It was to be determined at which thickness of a film with (110) faces the surface energy of BSi2As (I-42d) comes to 1.632 J/m² within 0.005 J/m². Calculations were performed with VASP 6.6.1 at the PBEsol level. The accessible settings are restricted to 3.6, 5.4, 7.2 and 9 Å, and no runs are possible at any other value.

The search was started at 9 Å. The result was 1.642 J/m². A value above the target was obtained in the first run, which used a setting at one end of the range. The search is therefore continued on the one remaining side, with 5.4 Å. The result is 1.588 J/m². Since the target is bracketed by the runs at 5.4 Å and 9 Å, 7.2 Å was chosen as an intermediate setting. It yielded 1.630 J/m². The target of 1.632 J/m² is thus met within the tolerance, and the search is ended after three runs.